# Selection of a crystal of prescribed degree of spin polarisation near the Fermi level from crystals that contain cobalt

Which of 11 crystals that contain cobalt has a degree of spin polarisation near the Fermi level of 55 % (tolerance 3 %)? Candidates are evaluated sequentially with PBEsol in SIESTA. Structural relaxation was performed with r2SCAN before the property calculations. The following table lists the known mean atomic mass of each candidate.

```
candidate    structure  mean atomic mass (u)
TiTaCoRu          P4mm                  97.2
Co3Ni3PtW        P-4m2                  91.5
MnCo5Pd2        I4/mmm                  70.3
Fe3Co3Pt2        P-4m2                  91.8
CdCo4O5          I-4m2                  42.8
RbCoCl3       P6_3/mmc                  50.2
CoCu7            P-6m2                  63.0
La2CoCuO6          R-3                  49.6
Nb3Co3Si2Ge        P-6                  64.9
V2CoNi2Si4        P3m1                  43.4
MnCo2Sn        Heusler                  72.9
```

For crystals that contain cobalt, a lower degree of spin polarisation near the Fermi level is mostly found together with a higher mean atomic mass, according to earlier results. Candidates are chosen accordingly. For Nb3Co3Si2Ge, the first candidate, the calculated degree of spin polarisation near the Fermi level is 10 %. The value falls short of the target. CdCo4O5, whose mean atomic mass is lower at 42.8 u, is calculated next. It gives 79 %. A straight line through the last two results places the target at a mean atomic mass of about 50.5 u. The closest remaining candidate is RbCoCl3 (50.2 u), which gives 100 %. The value for RbCoCl3 does not follow the expected dependence on mean atomic mass. The search proceeds with the remaining candidates. The next candidate, CoCu7, has a higher mean atomic mass of 63.0 u, chosen because the last result was too high. Its result is 52 %. This is the crystal that was sought, and the search ends.